At which share of Te replaced by Se does the longitudinal speed of sound of GeTe (R3m) reach 3.96 km/s, give or take 0.02 km/s? Calculations with LDA in CP2K 2026.2 can answer that. Results can be obtained for 0, 25, 50, 75 and 100 % and nothing in between.

To begin with, a run at 0 % gives 3.76 km/s.

The opening run sat at one end of the range of settings, and its value was too low. With only one direction left to explore, we move to 25 %, which produces 3.78 km/s.

That was a step the right way, but not a big enough one. At 50 %, further along, the result is 3.83 km/s.

That step went the right way but not far enough, so the next run is at 75 %, further on. It gives 3.96 km/s.

This is close enough to the target of 3.96 km/s, and the search stops.